**Search over strain along [001] under uniaxial stress for a wanted mean nearest-neighbour distance of Fe (bcc)**

Sought: the strain along [001] under uniaxial stress at which Fe (bcc) has a mean nearest-neighbour distance of 2.4180 Å, within 0.0004 Å. Calculations with PBEsol in GPAW 26.7.0. Of all settings, only -3.6, -2.4, -1.2 and 0 % can be used for runs.

Run 1 at 0 %: 2.4259 Å. The value so far is too high. Since stretching a crystal usually moves its atoms apart, the next setting is -1.2 %, which gives 2.4230 Å. A straight line through the last two runs reaches the target at about -3.3 %. The nearest available setting, -3.6 %, gives 2.4178 Å. The search is complete after three runs, as this result lies within tolerance.